# Which biaxial strain in the (0001) plane gives MnFe5 (P-3m1) the desired maximum atomic spin moment

The goal is a maximum atomic spin moment of 2.40 μB for MnFe5 (P-3m1), within 0.01 μB. We vary the biaxial strain in the (0001) plane and calculate with r2SCAN in VASP. Before these calculations, all structures had been relaxed with PBEsol. Calculations are available only at -1.5, -0.75, 0 and +1.5 %.

At 0 %, the result is 2.44 μB. Too high so far. With one run, the way is unclear. We test -0.75 %, which gives 2.40 μB. It matches the target of 2.40 μB within the tolerance. No further runs are needed.